For Al6SbAs3P2 (Cm), the share of Al replaced by In was sought at which the calculated lattice parameter a equals 7.459 Å within 0.030 Å. All runs used r2SCAN in VASP. At 0, 16.7, 66.7, 83.3 and 100 %, and at no other setting, runs could be performed.

The first run, at 16.7 %, gives 7.035 Å.
With the result too low and no direction yet known, a second calculation at 0 % gives 6.949 Å.
Joining the last two runs by a straight line gives an estimate of about 99 %, and the closest setting that can be used, 100 %, gives 7.469 Å.
The result meets the target of 7.459 Å within the tolerance, which ends the search.